# Matching a set band gap within crystals of space group P2_1

Among 14 crystals of space group P2_1, the search looks for a band gap of 7.29 eV, within 0.20 eV. Each candidate receives its own calculation with LAK in VASP 6.6.1. Before these calculations, a relaxation with PBEsol fixed the crystal structures.

The candidates and their known mean atomic masses are as follows.

| candidate | mean atomic mass (u) |
|---|---|
| NiRuSi2 | 54.0 |
| TiGeO4 | 30.7 |
| HfWO4 | 71.1 |
| ScTaO4 | 48.3 |
| YTaO4 | 55.6 |
| YNbO4 | 41.0 |
| InFe2P | 64.4 |
| Na3PSe2S2 | 40.3 |
| MnAlFeAs | 53.2 |
| Al2CoCu | 44.1 |
| SiCO4 | 17.3 |
| Ge5Sn | 80.3 |
| SnSiO4 | 35.1 |
| IrRuSi2 | 87.4 |

For crystals of space group P2_1, earlier results link a higher mean atomic mass to a smaller band gap in most cases. The choice of the next candidate follows this trend. A calculation for Al2CoCu, the first candidate, gives a band gap of 0.00 eV. The value is too low, so SiCO4, with a lower mean atomic mass of 17.3 u, comes next and gives 7.20 eV. The search ends here, after two runs, with this crystal as the answer.